### Tuning the Fermi velocity of GaCo (CsCl type) by strain along [001] under uniaxial stress

The Fermi velocity of GaCo (CsCl type) is to be brought to 2.77 ×10⁵ m/s, within 0.03 ×10⁵ m/s, by choosing the strain along [001] under uniaxial stress. The calculations use GPAW with r2SCAN. Calculations can be done at 0, +1.2, +2.4 and +3.6 % and at no other setting.

The search begins at 0 %, with a result of 2.63 ×10⁵ m/s. A value that is too low at the outermost setting leaves a single direction open. The search therefore continues with +1.2 % and obtains 2.68 ×10⁵ m/s. A straight line through the last two runs reaches the target at about +3.4 %. The nearest setting available is +3.6 %, which gives 2.98 ×10⁵ m/s. By a linear estimate from the last two runs, the target lies at about +1.9 %. The next run is at +2.4 %, the nearest available setting, and gives 2.83 ×10⁵ m/s. The search ends without a setting within the tolerance. Between +1.2 % and +2.4 %, which are adjacent, the result crosses 2.77 ×10⁵ m/s, and +2.4 % comes closest with 2.83 ×10⁵ m/s. Interpolating linearly between them gives roughly +1.9 %.

The table below lists every run described above, in the order in which it was made.

| strain (%) | mean Fermi velocity (×10⁵ m/s) |
|---|---|
| 0 | 2.63 |
| 1.2 | 2.68 |
| 3.6 | 2.98 |
| 2.4 | 2.83 |